**A search over the biaxial strain in the (001) plane for a target minimum direct gap in Cs2Sn2Br3Cl3 (Pmm2)**

Here I looked for the biaxial strain in the (001) plane that gives Cs2Sn2Br3Cl3 (Pmm2) a minimum direct gap of 0.97 eV, allowing a deviation of 0.03 eV. All runs used PBEsol in PySCF. The structures were not relaxed with the same method. That step had been done with r2SCAN beforehand. Since the calculations can only be done at -2.4, -1.2, 0, +1.2 and +2.4 %, the question really comes down to which of these settings gets closest.

The first run, at 0 %, gives 0.79 eV. That lies below the target, and from one run there is no way to know the right direction. So I checked -2.4 %, and it gives 0.45 eV. If the value changed linearly, the target would be reached near +1.3 %. So the next run is at +1.2 %, the nearest setting available, giving 0.86 eV. From the last two runs, a linear estimate gives about +2.2 %. Taking the nearest available setting, +2.4 %, the result is 0.96 eV. That is within the tolerance, so the search stops here.